Looking through crystals of space group C2/m for a target value of effective hole mass

Question: which of 10 crystals of space group C2/m has an effective hole mass of 0.4 mₑ, within 0.1 mₑ? The effective hole mass is calculated for one candidate at a time, with r2SCAN in the unnamed plane-wave code. Listed here: band gap for every candidate, taken from earlier calculations.

| candidate | band gap (eV) |
|---|---|
| Tl2CuAuO2 | 1.0 |
| Li3Ag5O4 | 1.1 |
| YAlGa6N8 | 0.6 |
| Ca5SeS4 | 2.7 |
| BeSn2Pb3Te6 | 0.3 |
| Ce3TiO8 | 2.0 |
| Ca2LaTaO6 | 3.9 |
| Y2Sc3AlN6 | 0.6 |
| Mg4Zn3O7 | 3.0 |
| MgSn2Pb3Te6 | 0.8 |

Choice of candidate uses a trend from earlier results: among crystals of space group C2/m, those with a larger band gap mostly have a larger effective hole mass.

For Li3Ag5O4, taken first, the effective hole mass is 0.9 mₑ. Since the value is too high, a crystal with a smaller band gap is chosen next. This is BeSn2Pb3Te6, with 0.3 eV, and it gives 0.2 mₑ. The result is below target. Next comes YAlGa6N8, whose band gap is larger at 0.6 eV, and it gives 0.4 mₑ. It meets the target of 0.4 mₑ. This is the crystal sought.